**Mean nearest-neighbour distance of CeO2 (fluorite) as a function of biaxial strain in the (111) plane**

We seek the biaxial strain in the (111) plane that brings the mean nearest-neighbour distance of CeO2 (fluorite) to 2.3161 Å, within 0.0020 Å, using PBEsol calculations in VASP. The admissible settings are 0, +0.5, +1 and +1.5 %, and no others.

Starting at 0 %: 2.3373 Å. Since the first run already sat at an end of the range and came out too high, every remaining candidate lies on one side of it. Next: +0.5 %. Result: 2.3263 Å.

By a straight line through the last two points, the target lies at about +0.96 %. Next run at +1 %, the nearest possible setting, gives 2.3155 Å. That meets the target of 2.3161 Å within the tolerance, so no further run is needed.

Summary of runs in the sequence carried out:

```
strain (%)  mean nearest-neighbour distance (Å)
0                                        2.3373
0.5                                      2.3263
1                                        2.3155
```